**Finding the pressure that gives Pt2Si (I4/mmm) a chosen mean nearest-neighbour distance**

The pressure is varied until the mean nearest-neighbour distance of Pt2Si (I4/mmm), calculated with PBEsol in VASP 6.6.1, lies within 0.001 Å of 2.453 Å. Calculations are available only at 0, 1.5, 3 and 6 GPa.

The first run, at 0 GPa, gives 2.464 Å. So far the result is too high, and pressure usually brings the atoms closer together. The search therefore continues with 1.5 GPa, giving 2.459 Å.

The last two runs, joined by a straight line, point to about 3.3 GPa. At 3 GPa, the nearest available setting, the value is 2.453 Å. The result is within the tolerance, and no further run is needed.